For Sb2Se3 (single layer), the biaxial strain in its plane is sought at which the band gap comes to 0.80 eV (within 0.01 eV). The runs use PBE in VASP 6.6.1. Only the settings -2, -1, 0, +1 and +2 % are available for runs.

The first run, at 0 %, gives 0.76 eV. Too low. With one run the direction is unknown, so a second run is made at -1 %. It gives 0.80 eV. This matches the target of 0.80 eV within the tolerance, so the search ends after two runs.